Using PBEsol in VASP, I calculate the volume per atom of one candidate at a time, looking among 11 crystals that contain arsenic for a value of 21.526 Å³ within 0.700 Å³. The table shows the mean atomic mass, which is known for all candidates.

| candidate | structure | mean atomic mass (u) |
|---|---|---|
| CoNiAsP | Pmm2 | 56 |
| In5As2P2N | R3m | 80 |
| CdGeAs4N2 | P-6m2 | 64 |
| CsSnAs | P6_3mc | 109 |
| Ga3In4Sb4As3 | Cm | 99 |
| Sr2Sc2As2C | P-6m2 | 61 |
| In2AsN | Pm | 80 |
| Na6AsPO8 | P23 | 23 |
| Cd2As2O7 | Fd-3m | 44 |
| Al3AsP2 | C222 | 36 |
| Al2Ga2SbAs2P | Ama2 | 62 |

Guide for the choice: in earlier results for crystals that contain arsenic, crystals with a higher mean atomic mass have mostly had a larger volume per atom.

1. My first run is for CoNiAsP. The volume per atom is 12.685 Å³.
2. The result is below the target. Next is In2AsN, whose mean atomic mass is higher at 80 u. It gives 21.163 Å³.

It matches the target of 21.526 Å³, and I stop after two runs.